Screening films that contain sulfur for a target ionisation energy

The goal was to identify which of 11 films that contain sulfur has an ionisation energy of 5.120 eV to within 0.060 eV. For this purpose, the ionisation energy was calculated with r2SCAN in the unnamed plane-wave code, one candidate after another. The structures entering the calculations were taken from an earlier relaxation with PBE.

The table below lists the band gap of each candidate, as known from earlier calculations.

| candidate | crystal structure | film | band gap (eV) |
|---|---|---|---|
| MgZn3Se2S2(11-20) | P3m1 | 4.0 Å | 3.34 |
| Li3PSe2S2(100) | P-42_1m | 15.4 Å | 2.15 |
| CdHgS2(11-20) | P3m1 | 8.4 Å | 1.64 |
| CuAsS(100) | Pnma | 11.4 Å | 0.35 |
| RbLuSO(11-20) | R3m | 3.7 Å | 3.34 |
| ReMoTe2S2(110) | Imm2 | 10.2 Å | 0.23 |
| Pb3Se2S(001) | Immm | 13.0 Å | 1.24 |
| NaNdS2(11-20) | R-3m | 4.1 Å | 1.65 |
| Mg2Zn3SnSe3S3(10-10) | P31m | 6.0 Å | 1.58 |
| Sn4PbTe2S3(11-20) | R3m | 4.3 Å | 1.41 |
| PdSeS(100) | Pca2_1 | 5.8 Å | 0.87 |

Among films that contain sulfur, earlier results indicate that a larger band gap is mostly accompanied by a higher ionisation energy. This relation was used to select the next candidate.

The initial calculation, for Pb3Se2S(001), gives 4.894 eV. The value falls short of the target, and we therefore selected CdHgS2(11-20), whose band gap of 1.64 eV is larger. Its calculation gives 6.189 eV. Going by a linear estimate through the last two results, the target lies at a band gap near 1.31 eV. Among the remaining crystals, Sn4PbTe2S3(11-20) is closest with 1.41 eV, and it gives 4.853 eV. A straight line through the last two results puts the target at a band gap of about 1.46 eV. Of the candidates left, Mg2Zn3SnSe3S3(10-10) comes nearest, with 1.58 eV. It gives 5.102 eV. With agreement within the tolerance, this crystal is the one sought, found after four runs.